The aim is to find the biaxial strain in the (001) plane at which ReMo3Se4S4 (Pm) has a density of 6.758 g/cm³, to within 0.020 g/cm³. Calculations use r2SCAN+D3(BJ) in VASP. We can run the calculation at -2.4, -1.2, 0, +1.2 and +2.4 %, but not at any other setting.

Starting from 0 %, the calculation returns 6.649 g/cm³. The value so far is too low. Since stretching a crystal usually lowers its density, the next run moves to -1.2 %. It gives 6.767 g/cm³.

This is within the tolerance, so the search stops here. Between the calculated points, 6.758 g/cm³ itself would fall at roughly -1.11 %.